I sought the biaxial strain in the (001) plane at which the in-plane stress of Al2O3 (C2/m) comes to 7.7 GPa with a tolerance of 0.8 GPa, running PBE calculations in VASP at several settings. The available data are limited to the settings -2, -1, +1 and +2 %.

The first run, at -1 %, gives -3.9 GPa. The search has so far produced a value that is too low. As more stretching needs more tensile stress, the setting to try next is +1 %. Its result is 3.9 GPa. A linear estimate from the last two results places the target near +2.0 %. I therefore ran at +2 %, the closest setting available, which gives 7.6 GPa. This lies within the tolerance of the target, so I end the search here, after three runs.